Among 12 films that contain silicon, a crystal with a work function of 4.194 eV, to within 0.040 eV, was sought. Candidates were calculated one after another with PBEsol, using Quantum ESPRESSO.

Values of the mean nearest-neighbour distance for each candidate were available from earlier calculations and are listed in the following table.

| candidate | crystal structure | film | mean nearest-neighbour distance (Å) |
|---|---|---|---|
| Si4GeC(110) | P-1 | 9.2 Å | 2.0037 |
| TaWSi4(010) | Cmmm | 15.9 Å | 2.5751 |
| CaPd2Si2(100) | I4/mmm | 8.3 Å | 2.5167 |
| ScSi(001) | Cmcm | 10.9 Å | 2.5626 |
| ZrTiSi2(010) | Pmn2_1 | 20.1 Å | 2.5089 |
| W2MoSi6(001) | Fmmm | 20.4 Å | 2.5549 |
| ScVSi2Ge2(010) | Amm2 | 3.6 Å | 2.4991 |
| Cu3Si(100) | I4/mmm | 5.4 Å | 2.4724 |
| CoNiSi(010) | Pnma | 5.5 Å | 2.2686 |
| Cd3Os4Si3(100) | C2/m | 14.0 Å | 2.5074 |
| TiTaSi4(010) | Amm2 | 7.1 Å | 2.4669 |
| TiTaSi2(010) | – | 8 Å, Ta at the surface | 2.6181 |

Earlier work on films that contain silicon had shown a general tendency for a larger mean nearest-neighbour distance to accompany a smaller work function, and the search followed this tendency.

The first candidate was Cd3Os4Si3(100), whose work function came out as 3.895 eV.

To raise the result, a candidate with a smaller mean nearest-neighbour distance was selected, namely TiTaSi4(010) (2.4669 Å). It gave 4.708 eV.

A linear estimate based on the last two results gave a mean nearest-neighbour distance of about 2.4925 Å. The candidate ScVSi2Ge2(010), with 2.4991 Å, was closest and resulted in 4.181 eV.

The search concluded with ScVSi2Ge2(010), whose value of 4.181 eV met the target.